UPET 0.3.1 calculations with PET-MAD-S 1.6 guide the search. The target is a density of 12.36 g/cm³ for ZrHfTaN3 (P3m1), within 0.05 g/cm³. We vary the pressure. We can run the calculation only at 0, 5, 10 and 20 GPa.

The first run, at 0 GPa, gives 11.85 g/cm³. Physics points the way here: pressure raises the density. With the value too low, we pick 10 GPa. The result is 12.34 g/cm³. The search ends here. 10 GPa gives 12.34 g/cm³, which meets the target of 12.36 g/cm³.